Our question is simple to state: what strain along [0001] under uniaxial stress brings the uniaxial stress of GaAlP2 (P3m1) to 1.701 GPa, to within 0.300 GPa? Calculations with PBEsol in Quantum ESPRESSO will tell us. Runs are available at -2, -1, +1 and +2 % and at no other settings.

To begin, we try −2 %. The result is −3.344 GPa. It helps to recall that more stretching needs more tensile stress. With the value too low, this points us toward −1 %, which gives −1.661 GPa.

A linear estimate from the last two runs points to about +1.0 %. The nearest setting available is +1 %, and there the result is 1.632 GPa. That result is close enough to 1.701 GPa, and we can stop.